**Choice of biaxial strain in the (0001) plane for a required density in GeSb2S4 (R3m)**

This memo tracks a search on GeSb2S4 (R3m). The biaxial strain in the (0001) plane is varied until the density is 4.571 g/cm³ within 0.005 g/cm³. All runs use rev-vdW-DF2 in VASP 6.6.1. Runs are possible at -2.4, -1.6, -0.8 and 0 % only.

The first run is at 0 %. It gives 4.539 g/cm³.
It is known that stretching a crystal usually lowers its density. The value is too low, so -1.6 % is the next setting. It gives 4.603 g/cm³.
A straight line through the last two runs reaches the target at about -0.80 %. The nearest available setting is -0.8 %. It gives 4.570 g/cm³.
This falls within the tolerance, and the search is done.